**Searching crystals of space group Pm for a target band gap**

This search goes through 15 crystals of space group Pm until one reaches a band gap of 1.48 eV within 0.10 eV. Calculations use TPSS in VASP, one candidate at a time. Before these calculations, all structures had been relaxed with PBEsol.

Known values of the mean atomic mass for the candidates:

\begin{tabular}{lr}
\hline
candidate & mean atomic mass (u) \\
\hline
Si5Ge4Sn3C4 & 52.2 \\
HfSi2SnO8 & 40.1 \\
Al3Ga2InAs6 & 65.4 \\
TaNbO5 & 50.6 \\
BaSrTi2O6 & 41.7 \\
La4HN3F2 & 63.7 \\
Al3Ga2InP6 & 43.4 \\
Si2SnCO8 & 26.2 \\
Si4GeSnN8 & 29.7 \\
Fe2Sb2PS & 69.7 \\
AlGaIn2Sb4 & 101.7 \\
TaNbSb2O10 & 48.4 \\
Co4W4B2AsP & 91.6 \\
Al3Ga2InSb6 & 88.8 \\
Si3Ge3Sb8 & 91.2 \\
\hline
\end{tabular}

Earlier results for crystals of space group Pm show that those with a higher mean atomic mass mostly have a smaller band gap. This guides the choice of the next candidate. The search begins with Si4GeSnN8, whose band gap is 2.84 eV. The result is above the target. We move to a higher mean atomic mass and try La4HN3F2 (63.7 u), which gives 1.41 eV. This crystal meets the target of 1.48 eV within tolerance, so the search stops.